## The share of Ga replaced by In required for a chosen lattice parameter c in AlGa4Sb5 (Cm)

The lattice parameter c of AlGa4Sb5 (Cm) depends on the share of Ga replaced by In. We seek the setting that gives 18.81 Å, within 0.03 Å, using calculations with PBE in VASP 6.6.1. Runs may be carried out at 0, 37.5, 62.5, 75 and 100 %, and at no other settings.

A first calculation at 75 % gives a value of 18.86 Å. Because the value is too high and its dependence on the setting is not yet known, a second run follows at 62.5 %. It gives 18.73 Å. We conclude that the target of 18.81 Å cannot be met with the available settings. It falls between the results for 62.5 % and 75 %, neighbours in the list, and both miss the tolerance. The closest result, 18.86 Å, belongs to 75 %. A linear fit between the two points reaches the target at about 70 %.